## Screening of crystals that contain magnesium for a target maximum zone-centre phonon frequency without LO shift

Among 8 crystals that contain magnesium, a crystal with a maximum zone-centre phonon frequency without LO shift of 299.62 cm⁻¹ within 9.00 cm⁻¹ is sought. The candidates are calculated one after another with revPBE+D3 in SIESTA.

For each candidate, the mean nearest-neighbour distance obtained in earlier calculations is given in the table below.

```
candidate          mean nearest-neighbour distance (Å)
Mg3Cd4HgSe8 (Pm)                                 2.586
MgHg2Te2Se (P3m1)                                2.705
MgAgP (Pnma)                                     2.567
MgCd2Te2Se (P3m1)                                2.702
MgSiN2 (I-42d)                                   1.849
MgZnO2 (Pmn2_1)                                  2.001
MgZn2Te2Se (P3m1)                                2.614
MgSiAs2 (I-42d)                                  2.434
```

Earlier results indicate that, within crystals that contain magnesium, the maximum zone-centre phonon frequency without LO shift mostly falls as the mean nearest-neighbour distance rises: those with a larger mean nearest-neighbour distance have a lower maximum zone-centre phonon frequency without LO shift. The search was directed on this basis.

The search is begun with MgZnO2, giving 534.00 cm⁻¹. The result lies above the target. Accordingly, MgSiAs2, whose mean nearest-neighbour distance of 2.434 Å is larger, is calculated next and gives 403.38 cm⁻¹. To lower the result, a crystal with a larger mean nearest-neighbour distance is selected: MgZn2Te2Se (2.614 Å). Its calculation yields 325.44 cm⁻¹. Linear estimation based on the previous two results points to a mean nearest-neighbour distance of about 2.674 Å. Accordingly, MgCd2Te2Se, with 2.702 Å, is calculated next, giving 304.60 cm⁻¹. The target of 299.62 cm⁻¹ is reached within the tolerance, and the search was completed after four runs with this crystal.